The goal is the pressure that brings the density of Al5GaAs3P3 (P3m1) to 3.505 g/cm³, within 0.008 g/cm³. We calculate with PBEsol in Quantum ESPRESSO. The data set contains runs at 0, 1, 2 and 4 GPa only.

A first run at 2 GPa returns 3.432 g/cm³.

Because the value is too low and pressure raises the density, the search chooses 4 GPa next. That run returns 3.507 g/cm³.

The result is close enough to the target, and no further run is needed.

Interpolating between runs puts exactly 3.505 g/cm³ at about 3.95 GPa.